Goal: among 11 crystals that contain boron, one with a bulk modulus of 94.39 GPa, within 4.00 GPa. The bulk modulus is calculated per candidate with PBEsol in VASP 6.6.1. Previous calculations provide the formation energy of each candidate. The table lists them.

| candidate | structure | formation energy (eV/atom) |
|---|---|---|
| MgAl3B8 | Pmmm | −0.1255 |
| B3SbAsP | P3m1 | 0.0824 |
| B3P2N | Imm2 | −0.4287 |
| InBSbN | R3m | 0.0759 |
| AlB3As4 | P-43m | 0.0833 |
| ZrAl2B6 | R-3m | −0.3059 |
| ZrHf2B6 | R-3m | −1.0905 |
| BP | NiAs type | 0.6772 |
| CuBSeS | I2_12_12_1 | −0.2694 |
| Hf3PbB | Pm-3m | −0.2947 |
| GaB5As3P3 | P3m1 | −0.0940 |

Within crystals that contain boron, earlier results show that the bulk modulus is mostly lower when the formation energy is higher. Candidates are chosen with this in mind.

For Hf3PbB, the first candidate, the calculation gives 129.17 GPa.

The result exceeds the target. We pick a crystal with a higher formation energy, InBSbN at 0.0759 eV/atom, and obtain 96.07 GPa.

The search ends with this crystal, which meets the target after two runs.